**Tuning the density of states near the Fermi level of CoPdSeO (R3m) by strain along [0001] under uniaxial stress**

Using VASP with PBEsol, we searched for the strain along [0001] under uniaxial stress that brought the density of states near the Fermi level of CoPdSeO (R3m) to 0.720 states/eV per atom, within a tolerance of 0.008 states/eV per atom. Only the settings -1.5, -0.75, 0, +0.75 and +1.5 % were available for the calculations.

At +0.75 %, the initial run resulted in 0.757 states/eV per atom. The first value was too high. To find the direction of change, a run at +1.5 % was added, yielding 0.802 states/eV per atom.

Drawing a straight line through the last two points gave an estimate of about +0.13 %. The nearest available setting was 0 %, which gave 0.715 states/eV per atom. With this value within the tolerance, the search ended.